Let's find a crystal among 12 crystals of three elements whose volume per atom is 14.77 Å³, within 0.20 Å³. We run VASP with PBE+U on one candidate at a time. To guide the choice we have the mean atomic mass for all candidates, as listed here.

| candidate | mean atomic mass (u) |
|---|---|
| FeAuF3 (C2/c) | 62.0 |
| EuGa3Ni10 (Fmm2) | 67.7 |
| Eu3Au7B2 (P6_3/mmc) | 154.7 |
| CrSn9O20 (C2/m) | 48.0 |
| Gd3NbO7 (C222_1) | 61.5 |
| MgMn8O13 (R-3) | 30.5 |
| NaCr2O4 (Pnma) | 27.3 |
| Li2Eu3Ni6 (Im-3m) | 74.7 |
| Sr4Fe2O7 (Cmce) | 44.2 |
| BaV3O8 (P2_1/m) | 34.8 |
| LaV5O12 (R-3m) | 32.5 |
| VHgF4 (I4_1md) | 54.6 |

To choose the next candidate, we lean on earlier results for crystals of three elements, which show that those with a higher mean atomic mass mostly have a larger volume per atom. We start with CrSn9O20, and its volume per atom comes out as 12.35 Å³. With the value below the target, Li2Eu3Ni6 is tried next for its higher mean atomic mass of 74.7 u. The result is 16.68 Å³. A straight line through the two latest results crosses the target at a mean atomic mass of about 62.9 u. So we pick FeAuF3, with 62.0 u, and get 14.75 Å³. This result is close enough to 14.77 Å³, which makes it the crystal we were after.